Which of 13 crystals of three elements had a minimum direct gap of 3.0 eV, to within 0.1 eV, was determined by calculating one candidate at a time with SCAN in GPAW 26.7.0. Each candidate was listed with its mean atomic mass, which was known beforehand.

| candidate | mean atomic mass (u) |
|---|---|
| LaAlO3 (cubic perovskite) | 43 |
| SiGeO4 (Cmmm) | 27 |
| CsNbO3 (P4mm) | 55 |
| Cd4SeS3 (P-43m) | 78 |
| K2SiF6 (Fm-3m) | 24 |
| SnSiO4 (Cmmm) | 35 |
| Si6GeSn (P-42m) | 45 |
| Zn4SeS3 (P-43m) | 55 |
| BaMg2As2 (P-3m1) | 67 |
| KNaSe (half-Heusler) | 47 |
| Mg3TeSe2 (I-4m2) | 60 |
| LuNbO4 (P-4m2) | 55 |
| LiAlGe (half-Heusler) | 36 |

For crystals of three elements, earlier results showed that the minimum direct gap was mostly smaller where the mean atomic mass was higher. The search made use of this.

1. LaAlO3 was calculated first and gave 4.1 eV.
2. The result exceeded the target, and CsNbO3, whose mean atomic mass was 55 u, was chosen for its higher mean atomic mass. It gave 3.0 eV.

This crystal met the tolerance, and the search stopped after two runs.